Matching a wanted minimum direct gap across crystals that contain tin

The task: find one of 11 crystals that contain tin whose minimum direct gap is 5.476 eV, within 0.200 eV. We calculate candidates one by one with G0W0@PBEsol in VASP. The geometries are those relaxed with PBE, not with the method used for the values.

Each candidate comes with a known mean atomic mass, listed below.

| candidate | structure | mean atomic mass (u) |
|---|---|---|
| Ti2NiPtSn2 | R3m | 97.82 |
| Si6GeSn | R3m | 44.98 |
| GeSnO4 | Cmmm | 42.56 |
| Ba2TiSnO6 | Fm-3m | 53.72 |
| Si3SnO8 | C2/m | 27.58 |
| SrSnO3 | P4/mbm | 50.87 |
| TiSnPb2O6 | Pmm2 | 67.70 |
| ZrTiSn2O6 | P4mm | 47.25 |
| SnSiO4 | F-43m | 35.13 |
| Ti2SnO6 | C222 | 34.49 |
| Zn2SiSnO6 | R3 | 37.35 |

For crystals that contain tin, earlier results link the two properties: when the mean atomic mass is higher, the minimum direct gap is mostly smaller. We choose candidates with this in mind. Candidate one is Zn2SiSnO6. The calculation gives 3.501 eV. Too low. Si3SnO8 has a lower mean atomic mass, 27.58 u. Its result is 5.326 eV. So this crystal is the one we want. The search ends.